**Ag (fcc): choosing the share of Ag replaced by Au to reach a given lattice parameter a**

At what share of Ag replaced by Au does the lattice parameter a of Ag (fcc) come to 4.003 Å, within 0.003 Å? Calculations with LDA in VASP provide the answer. Only a fixed set of settings could be run, namely 0, 25, 50, 75 and 100 %.

My first calculation was made at 50 % and gave 4.025 Å. The value was too high. Since one run alone does not indicate the direction, a second run followed at 100 %, giving 4.055 Å. The last two runs, joined by a straight line, point to about 13 %. I therefore calculated at 25 % and obtained 4.013 Å. A linear estimate from the last two results puts the target near 7 %. I used the closest available setting, 0 %, which gave 4.003 Å. This falls within the tolerance, and the search was complete.